The aim is to find the strain along [010] under uniaxial stress at which SiGeO4 (Cmmm) has a volume per atom of 8.93 Å³ to within 0.01 Å³, using PBE in ABINIT. Calculations can only be run at the following settings: 0, +1, +2 and +3 %.

We started at 0 %, which gives 8.85 Å³.

The value so far is too low. Since stretching a crystal usually gives it more volume, the next run uses +1 %, which gives 8.93 Å³.

This is close enough to 8.93 Å³, and the search ends after two runs.